For ZnPt (P4/mmm), we search for the pressure that gives a lattice parameter a of 2.827 Å within 0.002 Å, calculating each setting with PBE in SIESTA. Keep in mind that calculations are available only at 0, 3, 6, 9 and 12 GPa, so the answer has to be one of these settings.

We start at 0 GPa and obtain 2.877 Å.
So far the result is too high. Recall that pressure usually shortens the lattice parameters. Following that, we try 3 GPa next and obtain 2.856 Å.
From the last two runs, a linear estimate gives roughly 7.1 GPa. The closest available choice is 6 GPa, where we find 2.844 Å.
A straight line through the last two runs reaches the target at about 10.2 GPa. The nearest available setting is 9 GPa, which gives 2.837 Å.
Drawing a straight line through the last two results, we expect the target at about 13.3 GPa. The nearest setting we can use is 12 GPa, and it gives 2.828 Å.
That is within the tolerance, which ends the search after five runs.